The aim was to find, among 14 crystals that contain silicon, a crystal whose Debye temperature is 233.00 K to within 30.00 K. Each candidate was calculated separately using CHGNet 0.3.0 in the chgnet package. The candidates and their known mean atomic masses are as follows.

| candidate | structure | mean atomic mass (u) |
|---|---|---|
| HfWSi2O8 | Pm | 45.5 |
| SiGe3C4 | P-43m | 36.8 |
| Si3GeC4 | P-43m | 25.6 |
| Lu2Si2O7 | C2/m | 47.1 |
| Mg2Si | antifluorite | 25.6 |
| Si3N4 | I-43d | 20.0 |
| WSi2 | P6_422 | 80.0 |
| TiZn3NiSiO8 | R3m | 32.8 |
| Si3N4 | P6_3/m | 20.0 |
| MoSi2 | I4/mmm | 50.7 |
| SiO2 | P3_221 | 20.0 |
| Si3N4 | Fd-3m | 20.0 |
| Si5Ge3 | Amm2 | 44.8 |
| NbSi2 | P6_222 | 49.7 |

For crystals that contain silicon, previous results indicate that the mean atomic mass and the Debye temperature tend to move in opposite directions: where the mean atomic mass is higher, the Debye temperature is mostly lower. This informs the order of candidates.

The calculation for Lu2Si2O7, the first candidate, gives 437.00 K. Since the result is above the target, I chose a crystal with a higher mean atomic mass, namely MoSi2 (50.7 u), which gave 362.86 K. The value is too high. Moving to a higher mean atomic mass, the next candidate was WSi2, with 80.0 u, and it gave 217.89 K. This is the crystal in question, and the search ends after three runs.